The aim is to identify, among 12 crystals that contain sulfur, a crystal with a density within 0.200 g/cm³ of 9.292 g/cm³. The density is obtained with r2SCAN+D3(BJ) in GPAW for a single candidate at a time. Each candidate is listed below with its mean atomic mass, a quantity already known:

| candidate | mean atomic mass (u) |
|---|---|
| CdS (WC type) | 72 |
| Zn4TeS3 (Amm2) | 61 |
| Mo2Se3S (P2/m) | 77 |
| NbRe3Se3S5 (P3m1) | 87 |
| ScTaS6 (Pm) | 52 |
| CaS (rock salt) | 36 |
| Hf3Se5S (R3) | 107 |
| ZrTi2S6 (P-3m1) | 42 |
| Pt4Se7S (Pm) | 114 |
| WSnSe2S2 (P-6m2) | 87 |
| GaS (P-6m2) | 51 |
| Pt4Se5S3 (P3m1) | 106 |

Earlier results for crystals that contain sulfur show that those with a higher mean atomic mass mostly have a higher density. This guides the choice of candidates.

1. The first calculation concerns ScTaS6, and the result is 4.477 g/cm³.
2. As the result falls short of the target, the next candidate should have a higher mean atomic mass. Pt4Se7S, with 114 u, gives 9.182 g/cm³.

This crystal is the one sought, and the search concludes after two runs.